### Shear modulus across a set of crystals with the Heusler structure that contain silver

Among 10 crystals with the Heusler structure that contain silver, a crystal with a shear modulus within 1.0 GPa of 49.7 GPa is sought. Each candidate is calculated in turn with PET-OMat-S, using UPET 0.3.1.

The formation energy of each candidate, known from earlier calculations, is listed below.

```
candidate,formation energy (eV/atom)
TbGaAg2,-0.32
AlCu2Ag,-0.07
In2NiAg,0.04
LiAgPd2,-0.22
AlCo2Ag,0.08
NbCo2Ag,0.16
Al2CoAg,-0.19
Ni2AgSn,-0.05
Li2AgAu,-0.41
Li2AlAg,-0.17
```

Since earlier results for crystals with the Heusler structure that contain silver mostly pair a higher formation energy with a higher shear modulus, the candidates are chosen accordingly.

We start with Li2AlAg, which gives 15.5 GPa. This is too low, so a crystal with a higher formation energy is next: NbCo2Ag, with a formation energy of 0.16 eV/atom. It gives 50.0 GPa. The crystal matches the target value 49.7 GPa within the tolerance, which ends the search.